The question is which of 14 films with (11-20) faces has a net spin moment per atom of 0.83 μB, to within 0.05 μB. The net spin moment per atom is calculated for one candidate at a time with PBEsol in VASP.

From earlier work, the mean nearest-neighbour distance of each candidate is as follows.

| candidate | crystal structure | film | mean nearest-neighbour distance (Å) |
|---|---|---|---|
| LiCrPBr(11-20) | P3m1 | 5.3 Å | 2.348 |
| MnAlPt(11-20) | P6_3/mmc | 6.4 Å | 2.530 |
| FeNiPt(11-20) | P3m1 | 6.6 Å | 2.427 |
| Al3Co(11-20) | R-3m | 5.6 Å | 2.455 |
| Ni3Cu2Pt(11-20) | – | 7 Å, Pt at the surface | 2.438 |
| VC(11-20) | WC type | 7.0 Å | 1.982 |
| CrB2(11-20) | – | 7 Å, Cr at the surface | 1.865 |
| EuZn2AsP(11-20) | P3m1 | 4.1 Å | 2.489 |
| CoRh(11-20) | WC type | 5.2 Å | 2.435 |
| CrAgS2(11-20) | R3m | 5.2 Å | 2.315 |
| CrSe(11-20) | NiAs type | 7.4 Å | 2.487 |
| Cr3Mo2B10(11-20) | – | 7 Å, Mo at the surface | 1.863 |
| AlCo3Ag2(11-20) | – | 8 Å, Al at the surface | 2.398 |
| FeTe(11-20) | NiAs type | 4.0 Å | 2.510 |

Among films with (11-20) faces, a larger mean nearest-neighbour distance has mostly gone with a larger net spin moment per atom in earlier results. The search uses this as a guide. First up is EuZn2AsP(11-20), which gives 1.40 μB. Too high. Moving to a smaller mean nearest-neighbour distance, we try CrAgS2(11-20) (2.315 Å), which gives 0.75 μB. By a linear estimate the target sits at a mean nearest-neighbour distance of about 2.336 Å, so the next candidate is LiCrPBr(11-20), with 2.348 Å, the nearest of those left. Result: 0.75 μB. Too low. Moving to a larger mean nearest-neighbour distance, we try AlCo3Ag2(11-20) (2.398 Å), which gives 0.81 μB. That is the one. Four runs in all.